The question is which of the 15 crystals of four elements reaches a mean nearest-neighbour distance of 2.4012 Å within 0.0300 Å. Each candidate gets its own calculation with r2SCAN in VASP.

The mean atomic mass of each candidate is listed below. These values are already known.

| candidate | mean atomic mass (u) |
|---|---|
| TaWMo2P4 (Pmm2) | 85.1 |
| HfGeSn2Sb4 (Cm) | 121.9 |
| K2AgSbF6 (Fm-3m) | 42.2 |
| Sc3InB2N6 (C2) | 29.6 |
| Zr3TaGe2C2 (Cmm2) | 78.0 |
| BePb2SeS2 (P3m1) | 94.4 |
| Al4Sb2AsP (P3m1) | 57.2 |
| Ga2CdGeAs4 (I-42m) | 78.0 |
| Sr2HfPbO6 (Pmm2) | 65.7 |
| Ga4In2As5P (Cm) | 76.2 |
| Ge4SnTe2S3 (R3m) | 76.1 |
| AlIn4P4N (R3m) | 62.4 |
| Mg2Zn3Se4S (R3m) | 59.3 |
| AlGaIn8Sb10 (Cm) | 111.6 |
| CsLaSi2O6 (P4/mmm) | 42.4 |

In crystals of four elements, mean atomic mass and mean nearest-neighbour distance mostly rise together, according to earlier results. So a higher mean atomic mass points to a larger mean nearest-neighbour distance. This guides the choice.

First comes Ga2CdGeAs4, with a mean nearest-neighbour distance of 2.4696 Å. The result is above the target, so a crystal with a lower mean atomic mass comes next. This is Ge4SnTe2S3, with 76.1 u. Its result is 2.6748 Å. The result for Ge4SnTe2S3 moved away from the target, against the rule of thumb. So the mean atomic mass is not all that counts. The search goes on. With the result above the target, CsLaSi2O6 is calculated next, as its mean atomic mass of 42.4 u is lower. This yields 2.0285 Å. A straight line through the last two results reaches the target at a mean atomic mass near 61.8 u. The closest candidate still left is AlIn4P4N (62.4 u), which gives 2.4017 Å. This is the crystal sought. The search took four runs.